Among 10 crystals of space group I-4, we searched for one with a band gap of 2.7 eV, within 0.1 eV, calculating one candidate at a time with VASP at the SCAN level. Structural relaxation preceded these calculations and was done with PBEsol.

The mean atomic mass of each candidate, which was already known, is listed in the following table.

```
candidate   mean atomic mass (u)
CaCu2PbSe4                    86
ZnGa2Te4                     102
La8Sn5Pb                     137
SrCaTiPbO6                    48
ZnGa2S4                       48
InCuSn2P4                     67
Mg2SiSnSb4                    85
Ga2CdGeN4                     48
ZnGa2Se4                      74
Ga2CdS4                       54
```

In earlier results for crystals of space group I-4, crystals with a higher mean atomic mass mostly had a smaller band gap, which guides the selection here. The search starts with ZnGa2S4, which yields a band gap of 2.9 eV. Being too high, this led us to a candidate with a higher mean atomic mass, namely Ga2CdS4 (54 u), for which the calculation gives 2.7 eV. The search therefore ends with this crystal, which is the one that was sought.